The pressure at which the density of RbN3 (P4/mmm) attains 3.59 g/cm³, within 0.05 g/cm³, was located by means of PBEsol calculations in Quantum ESPRESSO. Runs are available at 0, 4, 8 and 12 GPa and at no other settings.

The search started at 0 GPa, where the value obtained was 2.76 g/cm³. It is known that pressure raises the density. With the current value too low, the search moved to 8 GPa, where the result was 3.48 g/cm³. As the shift was in the right sense but too small, the search continued to 12 GPa, where the value was 3.71 g/cm³. No setting met the tolerance. The target of 3.59 g/cm³ lies between the results for 8 GPa and 12 GPa, which are neighbouring settings, but neither result is close enough. The nearer of the two is 8 GPa, with 3.48 g/cm³, and linear interpolation between them places the target at about 9.9 GPa.